This search looks among 10 crystals that contain silicon for one with a density of 6.08 g/cm³, within 0.20 g/cm³. Candidates are calculated one by one with r2SCAN in VASP 6.6.1.

The table below gives the mean atomic mass of each candidate, which is already known.

| candidate | structure | mean atomic mass (u) |
|---|---|---|
| Si3N4 | P31c | 20 |
| SiO2 | Fd-3m | 20 |
| Si3As2 | P-3m1 | 47 |
| WSi2 | Pnnm | 80 |
| TaSi2 | I4/mmm | 79 |
| Hf2Si | antifluorite | 128 |
| Si3Sn | P-4m2 | 51 |
| FeSi | CsCl type | 42 |
| SiSn2 | P3m1 | 89 |
| CaIrSi3 | I4mm | 63 |

Among crystals that contain silicon, a higher mean atomic mass mostly goes with a higher density. This follows from earlier results and guides the search.

The search begins with SiO2. Its density is 1.97 g/cm³. Too low. A crystal with a higher mean atomic mass is next. TaSi2 has 79 u and gives 9.04 g/cm³. Joining the last two results by a straight line points to a mean atomic mass near 54 u. Si3Sn is nearest among those left, with 51 u, and gives 3.60 g/cm³. A straight line through the last two results puts the target at a mean atomic mass of about 64 u. Of the candidates left, CaIrSi3 comes nearest, with 63 u. It gives 6.06 g/cm³. This crystal is the one we looked for. The search ends here.